For MgZnCl4 (C2/m), we seek the biaxial strain in the (100) plane that brings the minimum direct gap to 4.33 eV, allowing a deviation of 0.02 eV. The values come from VASP 6.6.1 calculations with PBE+D3(BJ). Calculations are available at -1.6, -0.8, 0, +0.8 and +1.6 % and at no other settings.

At +0.8 %, the starting point, the result is 4.43 eV. The value exceeds the target, but one run alone does not reveal which way the setting should change. A second run at 0 % gives 4.54 eV. A linear estimate from the last two results puts the target near +1.53 %. The closest setting that can be used is +1.6 %, where the result is 4.32 eV. Since this falls within the tolerance, the search is complete.